**Adjusting the share of O replaced by P until SnO2 (rutile) has the required lattice parameter c**

Which share of O replaced by P puts the lattice parameter c of SnO2 (rutile) at 3.200 Å, within 0.003 Å? Calculations with r2SCAN in the unnamed code settle it. Runs are only available at 0, 3.12, 6.25 and 12.5 %.

Starting at 3.12 %: 3.222 Å. Too high. With one point the direction is unclear, so a second run at 0 % gives 3.201 Å. That is close enough, so the search stops after two runs.